At which biaxial strain in the (11-20) plane the mean nearest-neighbour distance of Zr5Al2C3 (R-3m) reaches 2.415 Å, within 0.003 Å, is determined below by a series of PBEsol calculations in the unnamed code. The available runs are restricted to the settings -1.6, -0.8, 0, +0.8 and +1.6 %.

A first calculation at 0 % gives 2.423 Å.

The last value was too high. Because stretching a crystal usually moves its atoms apart, the search continued at -0.8 %, where the value is 2.409 Å.

The results for -0.8 % and 0 % enclose the target of 2.415 Å, but both miss it by more than the tolerance, and no other setting lies between them. The best available result is 2.409 Å, for -0.8 %. A linear estimate puts the target at about -0.46 %.